I searched for the pressure at which the density of CdO (CsCl type) is 8.921 g/cm³, give or take 0.030 g/cm³, using r2SCAN in VASP 6.6.1. Only 0, 3, 6 and 12 GPa are available as settings for these runs.

The run at 12 GPa came first, with 9.347 g/cm³. With the current value too high, and given that pressure raises the density, the sensible next step was 3 GPa. It produced 8.910 g/cm³. That was close enough, so the search ended after two runs. Interpolating between the runs, exactly 8.921 g/cm³ would be reached at about 3.23 GPa.